Tuning the volume per atom of ZnCd3S4 (Pm) by biaxial strain in the (001) plane

At which biaxial strain in the (001) plane does the volume per atom of ZnCd3S4 (Pm) reach 23.03 Å³, within 0.03 Å³? Calculations with PBEsol in VASP answer this. The data set covers -1, -0.5, 0, +0.5 and +1 % and no other settings.

We start at +0.5 %. This gives 23.44 Å³. The value so far is too high. Since stretching a crystal usually gives it more volume, the next run uses 0 %. It gives 23.30 Å³. A linear estimate from the last two runs gives about -0.96 %. We run at the nearest setting, -1 %, and get 23.03 Å³. This matches the target of 23.03 Å³ within the tolerance. The search stops after three runs.

The runs are listed here in the order they were made.

| strain (%) | volume per atom (Å³) |
|---|---|
| 0.5 | 23.44 |
| 0 | 23.30 |
| -1 | 23.03 |